### Finding the strain along [1-100] under uniaxial stress that gives CoCu (NiAs type) a wanted density

The task: find the strain along [1-100] under uniaxial stress at which CoCu (NiAs type) has a density of 9.367 g/cm³, to within 0.005 g/cm³. Each run is a PBEsol calculation in VASP. Only the settings -0.8, 0, +0.8 and +1.6 % are available for runs.

The search begins at 0 %, which gives 9.355 g/cm³. The current value is too low. Since stretching a crystal usually lowers its density, we choose -0.8 %, and the result is 9.381 g/cm³. No setting hits the target. The neighbours -0.8 % and 0 % give results on either side of 9.367 g/cm³, but neither is within the tolerance. The closer one is 0 %, with 9.355 g/cm³. A straight line between the two reaches 9.367 g/cm³ at about -0.37 %.